Locating the biaxial strain in the (001) plane at which In2SiGeO7 (Cm) attains a target minimum direct gap

The target is a minimum direct gap of 2.31 eV ± 0.02 eV for In2SiGeO7 (Cm). The biaxial strain in the (001) plane is varied and each setting is evaluated with PBE+D3 in SIESTA. All structures had been relaxed with PBEsol prior to these calculations. Calculations are available only at the following settings: 0, +1.2, +2.4 and +3.6 %.

The first run, at 0 %, gives 2.45 eV.

With the first result, obtained at the end of the range, exceeding the target, the remaining candidates all lie on one side. +2.4 % follows and yields 2.19 eV.

The linear estimate is +1.3 %. The nearest setting, +1.2 %, is calculated next and gives 2.32 eV.

As this is within tolerance of the target value, no further runs are needed.

The table below lists every run in the sequence in which it was carried out.

```
strain (%)  minimum direct gap (eV)
0                              2.45
2.4                            2.19
1.2                            2.32
```